For CoPd2RuSi8 (P4mm), where does the mean nearest-neighbour distance hit 2.3984 Å, to within 0.0008 Å, as we vary the biaxial strain in the (001) plane? We find out with PBEsol in VASP 6.6.1. We're limited here, because the only settings available for a run are -3, -1.5, 0, +1.5 and +3 %.

Beginning at 0 %, the result is 2.3881 Å.

The value so far is too low, and since stretching a crystal usually moves its atoms apart, the next setting to try is +3 %, which gives 2.3985 Å.

That is within the tolerance of the target, so the search stops here.